Which pressure gives Zn2TeS (P3m1) a lattice parameter a of 3.995 Å, within 0.002 Å? Calculations with PBEsol in VASP 6.6.1 settle this. We pick the answer from 0, 0.5, 1 and 2 GPa, because those are the only settings we can run.

We begin with 0 GPa, which gives 4.038 Å. So far the result is too high. We know that pressure usually shortens the lattice parameters, so the next run uses 0.5 GPa and gives 4.026 Å. From the last two runs, a linear estimate gives about 1.79 GPa. The nearest setting we can use is 2 GPa, and it gives 3.994 Å. That is within the tolerance, so no further runs are needed.